### Lattice parameter c of ZrHfO4 (P4/mmm) and the pressure required for a given value

This entry determines, by calculations with MACE-MPA-0 in MACE, the pressure that brings the lattice parameter c of ZrHfO4 (P4/mmm) to 5.0281 Å within 0.0050 Å. Results can be obtained at 0, 5, 10 and 15 GPa and at no other setting.

At 0 GPa, the starting point, the result is 5.1172 Å.
The value so far is too high. Since pressure usually shortens the lattice parameters, the next setting is 10 GPa, which gives 5.0529 Å.
Drawing a straight line through the two latest results gives roughly 13.9 GPa. The run is made at 15 GPa, the nearest available, and returns 5.0249 Å.
This falls within the tolerance of the target, so the search ends.